GeSnS3 (single layer): the biaxial strain in its plane for a given ionisation energy

This search looks for the biaxial strain in its plane that gives GeSnS3 (single layer) an ionisation energy of 6.027 eV ± 0.006 eV. The runs are made with r2SCAN in GPAW. The available settings are limited to 0, +1, +2 and +3 %.

At 0 %, the first calculation gives 5.988 eV. The first run used a setting at one end of the range. Its value was too low. Only settings on one side remain. The next run uses +2 %. It gives 6.068 eV. The linear estimate from the last two runs is about +1.0 %. The next run uses the nearest available setting, +1 %, and gives 6.028 eV. This lies within the tolerance. The search ends after three runs.

All runs are listed below in the order they were made.

| strain (%) | ionisation energy (eV) |
|---|---|
| 0 | 5.988 |
| 2 | 6.068 |
| 1 | 6.028 |